Screening crystals that contain yttrium for a given band gap

The task is to find, among 11 crystals that contain yttrium, one with a band gap within 0.1 eV of 1.4 eV. Each candidate requires a separate vdW-DF-cx calculation in SIESTA 5.4.2. Crystal structures were relaxed beforehand with PBEsol.

Values of mean atomic mass, already known for all candidates, are as follows.

```
candidate	mean atomic mass (u)
YAg (CsCl type)	98.4
YSc2GaN4 (C2/m)	38.1
Y2AlIn2N5 (R-3m)	50.4
Y2Pt2BiSb (R3m)	149.8
YScAlN3 (P3m1)	33.8
Y2Ge2O7 (C2/m)	39.6
Y2SO2 (P-3m1)	48.4
LaYSc2O6 (I-42m)	41.4
LaYScAlO6 (I-4)	39.6
NaYCu5Ir5 (Cmm2)	115.9
Y2Pd2BiSb (R3m)	120.2
```

In earlier results for crystals that contain yttrium, the band gap mostly falls as the mean atomic mass rises: a higher mean atomic mass goes with a smaller band gap. The candidates are chosen accordingly.

Calculation begins with LaYScAlO6, which gives 3.5 eV.

Too high. Next: YAg, with a higher mean atomic mass (98.4 u). Result: 0.0 eV.

The result falls short of the target. The next candidate has a lower mean atomic mass: Y2AlIn2N5 (50.4 u), giving 1.4 eV.

This is the crystal sought. The search is complete after three runs.